This search covers 17 films that contain aluminium. The target electron affinity is 3.8 eV, with a tolerance of 0.1 eV. One candidate at a time is calculated with r2SCAN, using GPAW.

We already have the band gap of each candidate from earlier calculations. The values are as follows.

| candidate | crystal structure | film | band gap (eV) |
|---|---|---|---|
| Al2Si2O7(001) | C2/c | 13.2 Å | 5.507 |
| Ga3AlAs4(11-20) | P3m1 | 10.0 Å | 1.645 |
| Al2InAs3(11-20) | P3m1 | 8.2 Å | 1.532 |
| TaAlO4(100) | C2/m | 5.8 Å | 4.830 |
| Al2AsN(010) | Cm | 5.4 Å | 1.474 |
| Al7Sb2As5(110) | – | 14 Å, Sb at the surface | 0.638 |
| Al2InP3(11-20) | P3m1 | 6.0 Å | 0.860 |
| GaAlAs2(11-20) | R3m | 8.0 Å | 1.428 |
| Al2InBi2As(010) | Cm | 6.7 Å | 0.245 |
| AlGa2Sb3(100) | Imm2 | 4.3 Å | 1.388 |
| YAlO3(11-20) | R-3c | 7.9 Å | 4.642 |
| Al4SbAs3(010) | Cm | 10.3 Å | 1.034 |
| AlGeP(11-20) | P3m1 | 9.8 Å | 0.570 |
| NaAlGe(100) | P4/nmm | 12.4 Å | 0.151 |
| Al2GaSbAs2(100) | I-4m2 | 8.4 Å | 1.100 |
| Al4GaSb5(100) | Imm2 | 8.7 Å | 1.019 |
| Al4GeO8(001) | C2/m | 7.6 Å | 2.539 |

Earlier results for films that contain aluminium show a pattern. Those with a larger band gap mostly have a smaller electron affinity. This guides our choice among them.

We start with Al2InP3(11-20). The calculation gives 4.8 eV. Since the result is too high, the next candidate has a larger band gap. It is Ga3AlAs4(11-20), whose band gap is 1.645 eV. The calculation gives 3.8 eV. The result lies within the tolerance. So this is the crystal sought.